Target: band gap of 3.8 eV, tolerance 0.2 eV. Candidates: 13 crystals that contain lanthanum. Method: r2SCAN+D3(BJ). Program: the unnamed code. Calculations are made one candidate at a time.

Values of volume per atom for all candidates are available from earlier calculations and are given in the table.

| candidate | structure | volume per atom (Å³) |
|---|---|---|
| LaCuMo2O6 | P4/mmm | 12.103 |
| LaTe2 | P6_3/mmc | 37.734 |
| LaIO | P4/nmm | 26.398 |
| La2AlGaO6 | C2/m | 11.235 |
| LaAlO3 | Imma | 10.798 |
| La2O3 | Ia-3 | 18.267 |
| LaYAl2O6 | R32 | 10.444 |
| LaScO3 | P-6m2 | 18.508 |
| LaTi2AgO6 | P4/mmm | 11.611 |
| La2MgHfO6 | R-3 | 12.936 |
| La3Ti3Al2C2 | P4mm | 19.765 |
| LaAl2BiO6 | I-42m | 10.706 |
| LaTe2 | Pmmn | 31.736 |

In earlier results for crystals that contain lanthanum, crystals with a larger volume per atom mostly had a smaller band gap, and this is used to direct the search.

For LaTe2 (Pmmn), the first crystal calculated, the band gap comes out as 0.0 eV.

Below target. Selecting a smaller volume per atom: La2MgHfO6, volume per atom 12.936 Å³, result 4.9 eV.

Linear estimate: target at volume per atom ≈ 17.156 Å³. Nearest remaining candidate: La2O3, volume per atom 18.267 Å³. Result: 3.9 eV.

This is the crystal that was looked for. No further candidates are examined.